Using GPAW with PBEsol, we search for the strain along [0001] under uniaxial stress at which the density of CuSe (P6_3/mmc) comes to 6.006 g/cm³ within 0.009 g/cm³. We can run calculations at -2, -1, 0, +1 and +2 %, and at no other settings.

A first calculation at 0 % yields 6.052 g/cm³. So far the value is too high. Since stretching a crystal usually lowers its density, the next run moves to the side that this points to, with +2 %, and gives 5.964 g/cm³. A straight line through the last two runs reaches the target at about +1.0 %. The nearest available setting is +1 %, which gives 6.008 g/cm³. Since this lies within the tolerance, no further runs are needed.

All runs mentioned above appear in the table below, arranged in the order in which they were performed.

```
strain (%),density (g/cm³)
0,6.052
2,5.964
1,6.008
```